Looking through crystals of space group Im-3m that contain chlorine for a target density

I looked for a crystal with a density of 4.09 g/cm³, within 0.30 g/cm³, among 10 crystals of space group Im-3m that contain chlorine, working through them one at a time with PBE in VASP 6.6.1.

For every candidate the mean atomic mass was already available, as the table below shows.

```
candidate	mean atomic mass (u)
Ga4ICl3	64.0
Al4Cl	28.7
Hf4Cl	149.9
Hf4Cl3	117.2
Si4Cl	29.6
Ag4Cl	93.4
Li5Cl3	17.6
Na3TlCl4	51.9
K4BeCl3	34.0
Zr7Cl	84.3
```

Since earlier results for crystals of space group Im-3m that contain chlorine show that a higher mean atomic mass mostly comes with a higher density, I let this guide the choice.

For Al4Cl, the first one I calculated, the result was 1.97 g/cm³. That is too low, so next I took a crystal with a higher mean atomic mass: Na3TlCl4, whose mean atomic mass is 51.9 u. It gave 3.54 g/cm³. A linear estimate from the last two results gives a mean atomic mass of roughly 60.0 u, so I took Ga4ICl3, the nearest of those left at 64.0 u, and got 3.89 g/cm³. This is therefore the crystal the search was meant to find, reached after three runs.